The search covered 10 sheets that contain carbon, and the aim was a density of states near the Fermi level of 0.785 states/eV per atom, within 0.020 states/eV per atom. The density of states near the Fermi level was obtained for each candidate in turn with PBE in VASP.

For each candidate, the mean nearest-neighbour distance was available from previous calculations, as the table shows.

| candidate | mean nearest-neighbour distance (Å) |
|---|---|
| Ta2CS2 | 2.342 |
| Sc2C2IBr | 2.113 |
| ZrSiSnC | 2.173 |
| Ta2Te2C | 2.495 |
| Y2C2IBr | 2.221 |
| GePbTeC | 2.288 |
| VSiSnC | 2.107 |
| La2C2IBr | 2.334 |
| YCI | 2.259 |
| YCBr | 2.184 |

Previous results had indicated that, among sheets that contain carbon, a larger mean nearest-neighbour distance usually meant a lower density of states near the Fermi level, and candidates were chosen with this in view. The first candidate was GePbTeC, whose density of states near the Fermi level came out at 0.230 states/eV per atom. The result fell short of the target, and a candidate with a smaller mean nearest-neighbour distance was chosen, VSiSnC at 2.107 Å. This gave 0.786 states/eV per atom. With this, the crystal in question had been found, and the search concluded.